Here is how I found the strain along [0001] under uniaxial stress at which GaAlP2 (P3m1) has a bulk modulus of 87.64 GPa, to within 0.50 GPa. All runs were done with PBEsol in Quantum ESPRESSO 7.5. I should add that I can only run the calculations at -2, -1, 0, +1 and +2 % and at nothing in between.

I started at 0 % and got 85.63 GPa.

Since the result was too low and one point alone gives no direction, I added a run at -1 %, which came out at 87.95 GPa. Since this lies within the tolerance, the search was complete after two runs.